**Target electron affinity of InN (zinc blende) reached through the thickness of a film with (110) faces**

The thickness of a film with (110) faces at which the electron affinity of InN (zinc blende) reaches 4.939 eV, within 0.030 eV, is sought by calculations with PBEsol in Quantum ESPRESSO. No settings other than 3.5, 7.1, 10.6 and 14.1 Å were considered in the runs.

At 7.1 Å, the first run yields 4.690 eV.

Too low a value is obtained, so a second run is made at 14.1 Å to establish the direction. The result is 4.921 eV.

The target of 4.939 eV is met within the tolerance, and the search is stopped.